We search 11 crystals of three elements for a maximum zone-centre phonon frequency without LO shift of 351.9 cm⁻¹, allowing a deviation of 10.0 cm⁻¹. The calculations, one candidate at a time, use LDA in SIESTA.

Before starting, we gather the mean nearest-neighbour distance of each candidate from earlier calculations in the following table.

| candidate | structure | mean nearest-neighbour distance (Å) |
|---|---|---|
| Mg2SeS | R3m | 2.473 |
| ZnGaAu | half-Heusler | 2.590 |
| YTlO3 | R32 | 2.210 |
| TaV3C4 | P-6m2 | 1.997 |
| GaAlP2 | P-4m2 | 2.352 |
| TaVS5 | I4mm | 2.199 |
| TiMoS4 | P-6m2 | 2.395 |
| ZnSnO2 | P4/nmm | 2.114 |
| Mg2BiBr | R3m | 2.780 |
| CuPdO2 | R-3m | 1.932 |
| MgCdSe2 | R3m | 2.564 |

We can guide the search with a trend seen in earlier results for crystals of three elements: where the mean nearest-neighbour distance is larger, the maximum zone-centre phonon frequency without LO shift is mostly lower.

1. The first candidate is TaV3C4, and the calculation gives 795.9 cm⁻¹.
2. The result lies above the target. Following the rule of thumb, we pick a crystal whose mean nearest-neighbour distance is larger, namely MgCdSe2 (2.564 Å), and obtain 295.6 cm⁻¹.
3. From the last two results, a linear estimate gives a mean nearest-neighbour distance of roughly 2.500 Å. Among the candidates left, Mg2SeS is nearest with 2.473 Å. The result is 349.6 cm⁻¹.

With this result the search is over, because this crystal is the one being sought.